Goal: an electronic permittivity of 6.405 ± 0.010 for BiClO (P4/nmm), by varying the pressure. Calculations: PBE+D3(BJ), VASP. Only the settings 0, 2, 4 and 6 GPa are available for runs.

Start at 4 GPa, which gives 6.370. The value falls short of the target. A second run at 6 GPa, to find the direction, gives 6.429. Between neighbouring settings 4 GPa and 6 GPa the result passes 6.405 without coming within the tolerance. Best: 6 GPa, 6.429. Interpolated estimate: about 5.2 GPa.